Which of the crystals with the fcc structure had the wanted density of states near the Fermi level

To find which of 11 crystals with the fcc structure reached a density of states near the Fermi level of 0.41 states/eV per atom, within 0.04 states/eV per atom, candidates were calculated singly with PBE+D3(BJ) in VASP. For each candidate, the mean nearest-neighbour distance was known from previous calculations. These values are collected in the following table.

| candidate | mean nearest-neighbour distance (Å) |
|---|---|
| Tl | 3.46 |
| Ba | 4.41 |
| Cs | 5.39 |
| Al | 2.82 |
| Rb | 4.95 |
| Sn | 3.36 |
| Ca | 3.84 |
| Ag | 2.88 |
| Cu | 2.52 |
| Cd | 3.11 |
| K | 4.60 |

Among crystals with the fcc structure, a larger mean nearest-neighbour distance had mostly gone together with a higher density of states near the Fermi level in earlier results. The search made use of this.

The calculation for Sn, the first candidate, gave 0.53 states/eV per atom.

With the result too high, the next pick was Cd, whose mean nearest-neighbour distance was smaller at 3.11 Å. It gave 0.38 states/eV per atom.

This crystal met the target, and the search ended there.